Target: a Young's modulus of 192 GPa, tolerance 7 GPa, among 10 crystals that contain tin. The calculations use SevenNet-0 in SevenNet 0.13.0 and treat one candidate at a time.

The table lists the mean nearest-neighbour distance of every candidate, taken from earlier calculations.

```
candidate           mean nearest-neighbour distance (Å)
Mg6InSn (P4/mmm)                                  3.171
SiSn3 (P-4m2)                                     2.698
In2CdSnO6 (P-6m2)                                 2.096
Cu5PdSn2 (Pm)                                     2.663
Hf2TiSnO8 (P2)                                    1.995
TaSn2BiO6 (R-3)                                   2.127
CaCuAuSn2 (P-1)                                   2.758
Mg4SiSnO8 (C2/m)                                  1.918
HfSi4Ge2SnO16 (C2)                                1.670
ZrSnPb2O6 (P4/mmm)                                2.238
```

The choice follows a trend seen in earlier results for crystals that contain tin. Those with a larger mean nearest-neighbour distance mostly have a lower Young's modulus.

The first calculation treats Mg6InSn and yields 20 GPa. The value is too low. Next comes Hf2TiSnO8, with a smaller mean nearest-neighbour distance of 1.995 Å, and it gives 193 GPa. The value falls within the tolerance, which makes this the crystal the search looks for.